Sought: one of 9 crystals that contain gallium with a minimum direct gap of 0.674 eV, within 0.100 eV. Candidates are calculated one at a time with PBE in SIESTA.

Known mean atomic mass of the candidates:

```
candidate    structure  mean atomic mass (u)
Ga2Se3              Cc                    75
GaInO3            R-3c                    47
YAl2GaN4          Cmmm                    34
Ga3InP4             Pm                    56
Ga3As2P         P6_3mc                    65
Al2Ga2InAs5        R3m                    68
AlGaO3            P2_1                    29
GaInN2          P4/nmm                    53
GaBO3             R-3c                    26
```

Within crystals that contain gallium, earlier results show mean atomic mass and minimum direct gap mostly moving in opposite directions, a higher mean atomic mass with a smaller minimum direct gap. This guides the search. The first candidate is Al2Ga2InAs5, with a minimum direct gap of 0.253 eV. The value falls short of the target, so the next candidate has a lower mean atomic mass. Ga3As2P, at 65 u, gives 0.636 eV. This is within the tolerance, and the search stops at this crystal after two runs.